For Mg3Zn3Se5S (Cm), the biaxial strain in the (001) plane giving a band gap of 1.37 eV (within 0.01 eV) is determined by a series of PBE runs in VASP 6.6.1. Calculations are available for 0, +0.75, +1.5 and +2.25 % only.

Starting at +0.75 %, a value of 1.55 eV is obtained. As the result is too high and its dependence on the setting is not yet known, 0 % is tried as a second point. It yields 1.62 eV. A straight line through the last two runs reaches the target at about +2.68 %. The nearest available setting, +2.25 %, gives 1.37 eV. The target is thus met within the tolerance after three runs.

The table below gives every run in the order performed.

| strain (%) | band gap (eV) |
|---|---|
| 0.75 | 1.55 |
| 0 | 1.62 |
| 2.25 | 1.37 |